Among 16 chlorine-doped crystals, one is sought whose substitution energy lies within 0.2 eV of −1.1 eV. The substitution energy is obtained candidate by candidate from SevenNet-0 calculations in SevenNet. The change in volume per atom of each candidate is known from earlier calculations and is listed below.

| candidate | crystal structure | defect | change in volume (%) |
|---|---|---|---|
| GaP | zinc blende | Cl-doped, cell of 32 atoms | 0.802 |
| HgS | zinc blende | Cl-doped, cell of 32 atoms | 1.429 |
| Cd4HgS5 | R3m | Cl-doped, cell of 30 atoms | 1.478 |
| BaZrO3 | I4/mcm | Cl-doped, cell of 30 atoms | 3.601 |
| Zr3O | P6_322 | Cl-doped, cell of 24 atoms | 2.319 |
| TiO2 | Pbcn | Cl-doped, cell of 24 atoms | 6.309 |
| SnSiO4 | P2_1 | Cl-doped, cell of 24 atoms | 5.793 |
| KAuF4 | I4/mcm | Cl-doped, cell of 24 atoms | 4.109 |
| Ca6Pb2SeN | Fm-3m | Cl-doped, cell of 40 atoms | −1.231 |
| Li5CuSO2 | P4/mmm | Cl-doped, cell of 36 atoms | 0.131 |
| Ba2HfTaO6 | P4/mmm | Cl-doped, cell of 30 atoms | 3.674 |
| Zr2CN | R-3m | Cl-doped, cell of 28 atoms | 2.764 |
| Ba2TiSnO6 | Pmm2 | Cl-doped, cell of 40 atoms | 3.091 |
| Zr5S8 | R-3m | Cl-doped, cell of 52 atoms | 0.117 |
| La2O3 | C2/m | Cl-doped, −4.5% biaxial strain in the (11-20) plane, cell of 25 atoms | 2.004 |
| HgZnTe2 | P3m1 | Cl-doped, cell of 36 atoms | 1.181 |

For chlorine-doped crystals, earlier calculations indicate that the substitution energy is mostly higher where the change in volume per atom is larger. The selection of candidates follows this trend. Starting with Cl-doped Zr2CN, one obtains 2.0 eV. The value lies above the target, so Cl-doped Zr5S8, whose change in volume per atom of 0.117 % is smaller, is calculated next, giving 0.3 eV. With the result above the target, Cl-doped Ca6Pb2SeN follows, having a change in volume per atom of −1.231 %, which is smaller. Its result is −1.0 eV. As the value meets the target of −1.1 eV within the tolerance, the search ends with this crystal.